Which of 15 crystals that contain hafnium has a density of 6.2 g/cm³, to within 0.3 g/cm³? Calculations with revTPSS in VASP, one candidate at a time, answer this.

For every candidate, the mean atomic mass is known in advance and is listed below.

<table>
<tr><th>candidate</th><th>structure</th><th>mean atomic mass (u)</th></tr>
<tr><td>Hf2Au</td><td>I4/mmm</td><td>184.65</td></tr>
<tr><td>Hf2SiSnO8</td><td>I-4m2</td><td>52.65</td></tr>
<tr><td>HfC</td><td>P6_3/mmc</td><td>95.25</td></tr>
<tr><td>HfSi2GeO8</td><td>Pmmm</td><td>36.27</td></tr>
<tr><td>ZrHfTi2Si4Ge4</td><td>C222</td><td>64.03</td></tr>
<tr><td>KLaHf2O6</td><td>P4/mmm</td><td>63.10</td></tr>
<tr><td>HfAl3</td><td>I4/mmm</td><td>64.86</td></tr>
<tr><td>HfC</td><td>P6_3mc</td><td>95.25</td></tr>
<tr><td>HfTiAsC</td><td>P3m1</td><td>78.32</td></tr>
<tr><td>ZrHf3N4</td><td>Pm-3m</td><td>85.34</td></tr>
<tr><td>HfSiO4</td><td>R-3m</td><td>45.10</td></tr>
<tr><td>HfPtSi</td><td>half-Heusler</td><td>133.89</td></tr>
<tr><td>HfMoSiC</td><td>R3m</td><td>78.63</td></tr>
<tr><td>HfN</td><td>rock salt</td><td>96.25</td></tr>
<tr><td>HfTiO4</td><td>Cmmm</td><td>48.39</td></tr>
</table>

Previous results for crystals that contain hafnium point to a trend: a higher mean atomic mass mostly comes with a higher density. The search follows this trend.

A first calculation, for HfC (P6_3/mmc), yields a density of 10.8 g/cm³. Since the value is too high, a crystal with a lower mean atomic mass comes next. That is HfSiO4, at 45.10 u, and it yields 8.0 g/cm³. Too high, then, so we look for a lower mean atomic mass and pick HfSi2GeO8 (36.27 u). The result is 6.3 g/cm³. This is the crystal in question, found after three runs.